Searching crystals of three elements for a crystal with the wanted c-axis lattice thermal conductivity at 300 K

I search 12 crystals of three elements for a c-axis lattice thermal conductivity at 300 K of 8.9 W/(m K), within 1.0 W/(m K). Each candidate gets its own PBEsol calculation in VASP. We already have the transverse speed of sound for every candidate from earlier calculations. They are:

```
candidate,transverse speed of sound (km/s)
Ga2InP3 (P3m1),3.1
GaAl3N4 (I-42m),5.4
Hf2SN2 (P-3m1),3.0
ScBO3 (R-3c),4.8
BAsO4 (I-4),3.4
Al2InSb3 (P3m1),2.3
AlIn4As5 (R3m),2.3
InAsS4 (I-4),1.7
NaMgSb (P4/nmm),2.2
In2AsP (I-42d),2.4
NaTlO2 (R-3m),2.3
AlNO4 (I-4),3.2
```

I let earlier results for crystals of three elements guide the choice. In those, the c-axis lattice thermal conductivity at 300 K is mostly higher where the transverse speed of sound is higher.

The first candidate is GaAl3N4, with a c-axis lattice thermal conductivity at 300 K of 92.1 W/(m K).

Since the result lies above the target, I pick InAsS4, whose transverse speed of sound is lower at 1.7 km/s. It gives 1.9 W/(m K).

A linear estimate places the target at a transverse speed of sound near 2.0 km/s. Among the remaining crystals, NaMgSb with 2.2 km/s is closest. It gives 1.5 W/(m K).

The value for NaMgSb moves away from the target, which shows that the transverse speed of sound is not the whole story. Since the result lies below the target, I pick In2AsP, whose transverse speed of sound is higher at 2.4 km/s. It gives 34.8 W/(m K).

Too high, so I move to a lower transverse speed of sound. Al2InSb3 has 2.3 km/s and comes out at 9.4 W/(m K).

That does it: Al2InSb3 gives 9.4 W/(m K), within range of 8.9 W/(m K).